**Which of the crystals of two elements has the wanted elastic constant C11**

The target was an elastic constant C11 of 71.91 GPa, within 10.00 GPa. The candidates were 8 crystals of two elements. I calculated one at a time, with LDA in the unnamed plane-wave code.

From earlier calculations, the candidates have the following formation energies.

<table>
<tr><th>candidate</th><th>formation energy (eV/atom)</th></tr>
<tr><td>RuSi (P2_13)</td><td>-0.695</td></tr>
<tr><td>MoSn2 (P6_222)</td><td>0.100</td></tr>
<tr><td>ScN (rock salt)</td><td>-2.300</td></tr>
<tr><td>Zn2Sn (antifluorite)</td><td>0.170</td></tr>
<tr><td>Al3Co (P4/mmm)</td><td>-0.308</td></tr>
<tr><td>AuPt (R-3m)</td><td>0.028</td></tr>
<tr><td>TlAg (P4/mmm)</td><td>0.163</td></tr>
<tr><td>Si11C (R3)</td><td>0.088</td></tr>
</table>

The choice follows a trend seen for crystals of two elements: where the formation energy is higher, the elastic constant C11 is mostly lower. The first run was for RuSi. It gave an elastic constant C11 of 334.79 GPa. The result was above the target. So I went to a higher formation energy and chose Zn2Sn (0.170 eV/atom). That gave 60.90 GPa. A linear estimate from the last two results points to a formation energy near 0.135 eV/atom. The closest remaining candidate is TlAg (0.163 eV/atom). The result was 74.58 GPa. This one fits, so I stopped here.